**Adjusting pressure to obtain a given volume per atom for BN (zinc blende)**

Aim: the pressure that brings the volume per atom of BN (zinc blende) to 5.92 Å³, within 0.01 Å³. Method: PBE in the unnamed code. I can run the calculations only at the following settings: 0, 2.1, 9 and 22.5 GPa.

At 0 GPa, the first calculation yields 5.95 Å³. The last run left the value too high. Given that pressure lowers the volume per atom, the next setting should be 2.1 GPa. With it I get 5.92 Å³. That meets the target of 5.92 Å³ within the tolerance, and the search ends after two runs.